Using PET-OMat-S in UPET 0.3.1, the maximum zone-centre phonon frequency without LO shift of 12 crystals of space group P4/mmm is calculated one at a time until one comes to 347.80 cm⁻¹, within 20.00 cm⁻¹.

Here are the candidates with their mean atomic masses, which are known in advance:

| candidate | mean atomic mass (u) |
|---|---|
| Y2CoAg | 86 |
| Mn6AlAuC2 | 58 |
| Co2PtSi3 | 66 |
| TaNb | 137 |
| Sc2Ga8Cu | 65 |
| Ba2HfMnO6 | 60 |
| In2Co | 96 |
| Fe2Ni2Ir5Si | 122 |
| Fe5Co2Ni2Pt | 71 |
| Ga2PtRu | 109 |
| Sr2VMnO6 | 38 |
| TiAl5WMo | 58 |

For crystals of space group P4/mmm, earlier results suggest that the mean atomic mass and the maximum zone-centre phonon frequency without LO shift mostly move in opposite directions: a higher mean atomic mass tends to mean a lower maximum zone-centre phonon frequency without LO shift. I chose the candidates with this in mind.

1. First came Y2CoAg. Its maximum zone-centre phonon frequency without LO shift came out at 173.78 cm⁻¹.
2. Too low, so the search moved to a lower mean atomic mass. The next candidate, Mn6AlAuC2 with 58 u, gave 671.25 cm⁻¹.
3. Drawing a straight line through the last two results, the target should lie near a mean atomic mass of 76 u. The closest remaining candidate is Fe5Co2Ni2Pt (71 u), which gave 255.12 cm⁻¹.
4. The linear estimate from the last two results is a mean atomic mass of about 68 u. The remaining candidate nearest to that is Co2PtSi3, at 66 u, and it gave 331.08 cm⁻¹.

That matches the target of 347.80 cm⁻¹ within the tolerance, so this is the crystal I was looking for. It took four runs to find it.